We determine, through calculations with r2SCAN+rVV10 in VASP, the pressure at which the density of SnPbSeS (P-6m2) equals 5.29 g/cm³ within 0.03 g/cm³. Runs were possible at 0, 0.5, 1 and 2 GPa and at no other settings, which limits the question to these points.

Starting at 0 GPa, the calculation returns 5.10 g/cm³.

The value so far was too low. Because pressure raises the density, the next run used 0.5 GPa, which gave 5.28 g/cm³.

That is close enough to the target of 5.29 g/cm³, and the search is complete after two runs.